We search for the biaxial strain in its plane that sets the minimum direct gap of GeSe (single layer) to 1.114 eV within 0.020 eV. Each run uses PBEsol+SOC in FLEUR. We used structures relaxed previously with PBEsol. Calculations are available only at -1.5, 0, +1.5 and +3 %.

We start at -1.5 %. This gives 0.714 eV.

The opening run, at an extreme setting, returns too low a value. This leaves settings on one side only. With +1.5 %, the result is 0.983 eV.

A straight line through the last two runs reaches the target near +3.0 %. The nearest available setting is +3 %. It gives 1.104 eV.

The target is met at +3 %, with 1.104 eV. The search used three runs in total.

The runs described above are collected below in the order performed.

<table>
<tr><th>strain (%)</th><th>minimum direct gap (eV)</th></tr>
<tr><td>-1.5</td><td>0.714</td></tr>
<tr><td>1.5</td><td>0.983</td></tr>
<tr><td>3</td><td>1.104</td></tr>
</table>